Matching a target maximum zone-centre phonon frequency without LO shift within crystals that contain indium

Calculations with PBE in the unnamed code are used, one candidate at a time, to find which of 12 crystals that contain indium reaches a maximum zone-centre phonon frequency without LO shift of 201.3 cm⁻¹, allowing 20.0 cm⁻¹. Values of the mean nearest-neighbour distance from earlier calculations are available for all candidates and are shown below.

\begin{tabular}{lr}
\hline
candidate & mean nearest-neighbour distance (Å) \\
\hline
In2AsP (R3m) & 2.607 \\
Sc3InB (Pm-3m) & 2.538 \\
InPt5Si (P4/mmm) & 2.570 \\
In2CN (R-3m) & 2.380 \\
TaInSn2O6 (P4/mmm) & 2.164 \\
InCuSe2 (I-42d) & 2.498 \\
AlIn4Sb3As2 (R3m) & 2.708 \\
In2CS (R3m) & 2.298 \\
GaIn2As2P (P3m1) & 2.545 \\
InAg3O2 (Pmma) & 2.131 \\
Sc3In2N5 (I4/mmm) & 2.249 \\
In2WO6 (P4\_2/mnm) & 1.987 \\
\hline
\end{tabular}

For crystals that contain indium, earlier calculations indicate that where the mean nearest-neighbour distance is larger, the maximum zone-centre phonon frequency without LO shift is mostly lower. This trend steers the search.

First to be calculated is InAg3O2, which comes out at 506.9 cm⁻¹. To bring the result down, a crystal with a larger mean nearest-neighbour distance is needed, and InCuSe2, with a mean nearest-neighbour distance of 2.498 Å, gives 196.9 cm⁻¹. The value is close enough to the target of 201.3 cm⁻¹, so the search ends with this crystal.